At which biaxial strain in the (10-10) plane does the volume per atom of AlInAsP (R3m) reach 24.696 Å³, within 0.060 Å³? Calculations with PBEsol in VASP answer this. The possible settings are -2, -1, 0, +1 and +2 %, and no others.

The run at 0 % comes first and gives 24.080 Å³.
Because stretching a crystal usually gives it more volume, a result that is too low points to +1 %. That run gives 24.385 Å³.
A straight line through the last two runs reaches the target near +2.0 %. The nearest available setting, +2 %, gives 24.695 Å³.
The target, 24.696 Å³, is met within tolerance, and the search ends.

The table lists every run above in order.

```
strain (%)  volume per atom (Å³)
0                         24.080
1                         24.385
2                         24.695
```